11 crystals that contain barium are candidates. Target formation energy: -2.36 eV/atom, within 0.09 eV/atom. Each is calculated in turn with MACE-MPA-0 in MACE.

Volume per atom for each candidate, from earlier calculations:

| candidate | structure | volume per atom (Å³) |
|---|---|---|
| Ba2SrCa3Hg4 | Pm | 35.984 |
| Ba2MgTeO6 | Fm-3m | 14.036 |
| BaCu2B2O6 | I4/mcm | 14.820 |
| Ba2TiRuO6 | P4/mmm | 13.300 |
| Ba2TiRuO6 | Amm2 | 13.407 |
| BaCu4Pb3Te8 | I4mm | 30.748 |
| Ba2Ca2HfTi3O12 | P-4 | 12.775 |
| BaNi2As2 | I4/mmm | 20.201 |
| BaPtGe | P-6m2 | 27.264 |
| BaMgGa4 | Pmmm | 25.031 |
| BaSrPI | R3m | 37.637 |

In earlier results for crystals that contain barium, the formation energy is mostly higher when the volume per atom is larger. This is used to pick candidates.

1. Beginning with Ba2TiRuO6 (Amm2), the result is -2.55 eV/atom.
2. The value lies below the target, and a candidate with a larger volume per atom is taken: BaCu2B2O6 (14.820 Å³), which gives -2.04 eV/atom.
3. To bring the result down, Ba2MgTeO6 was tried, having a smaller volume per atom of 14.036 Å³. It gives -2.42 eV/atom.

It is within tolerance, so this is the crystal sought.